We look for a crystal with a maximum zone-centre phonon frequency without LO shift of 258.6 cm⁻¹, give or take 20.0 cm⁻¹, among 8 crystals that contain iodine. The calculations use r2SCAN+D3(BJ) in VASP 6.6.1 and are done for one candidate at a time. The table below lists the mean nearest-neighbour distance for each candidate, taken from earlier calculations.

```
candidate  structure  mean nearest-neighbour distance (Å)
SnI4           P-43m                                 2.68
SnH9C3I       P2_1/m                                 1.29
BeI2            Ibam                                 2.42
AsI3             R-3                                 2.67
SiI4           P-43m                                 2.44
Be2AsI          P3m1                                 2.25
SbI3            P6_3                                 2.80
PbI4           P-43m                                 2.80
```

For crystals that contain iodine, earlier results suggest that the maximum zone-centre phonon frequency without LO shift tends to be lower when the mean nearest-neighbour distance is larger. We let this guide the search.

Our first choice is Be2AsI, which gives 621.6 cm⁻¹. Since the value is too high, we look for a larger mean nearest-neighbour distance. BeI2, at 2.42 Å, gives 499.5 cm⁻¹. Too high. We therefore choose SiI4, whose mean nearest-neighbour distance is larger (2.44 Å), and find 385.9 cm⁻¹. This is too high, so we turn to a crystal with a larger mean nearest-neighbour distance: AsI3, with 2.67 Å. It gives 205.7 cm⁻¹. The last step is to compare the remaining candidates with the range the search now calls for. By the search rule and the results so far, a mean nearest-neighbour distance between 2.44 Å and 2.67 Å is needed to reach 258.6 cm⁻¹. None of the untried candidates has one. With four runs made in total, the search ends, and the closest result belongs to AsI3, with 205.7 cm⁻¹.